## How the biaxial strain in the plane normal to [001] sets the volume per atom of Ag (fcc)

We want to find the biaxial strain in the plane normal to [001] at which the volume per atom of Ag (fcc) reaches 16.34 Å³, within 0.02 Å³. To answer this, we run PBEsol calculations in the unnamed plane-wave code. Only the following settings can be computed: -3, -2.5, -2, -1.5, -1, 0, +0.5, +1, +1.5, +2, +2.5 and +3 %.

The first run, at 0 %, gives 16.65 Å³.

We know that stretching a crystal usually gives it more volume. With the current value too high, this points to −1 % as the next setting, and the run there gives 16.56 Å³.

A linear estimate from the last two runs points to about −3.44 %. The nearest setting we can use is −3 %, and it gives 16.34 Å³.

The result is within the tolerance of the target value, so no further runs are needed. In total the search took three runs.